**Tuning the minimum direct gap of BaSrZr2O6 (Fm-3m) by pressure**

At which pressure does the minimum direct gap of BaSrZr2O6 (Fm-3m) reach 3.413 eV, within 0.009 eV? PBE calculations in FLEUR are used to find out. Before these calculations, the structures were relaxed with PBEsol. Calculations are available only at 0, 4, 8 and 16 GPa.

A first calculation at 0 GPa returns 3.312 eV. Since the first run, at the extreme setting, came out too low, the search can only move in one direction. 4 GPa comes next and gives 3.364 eV. A linear estimate from the last two points gives about 7.8 GPa. The closest setting available, 8 GPa, gives 3.409 eV. This is within the tolerance, so the search ends after three runs.

For reference, the full sequence of runs is tabulated below.

| pressure (GPa) | minimum direct gap (eV) |
|---|---|
| 0 | 3.312 |
| 4 | 3.364 |
| 8 | 3.409 |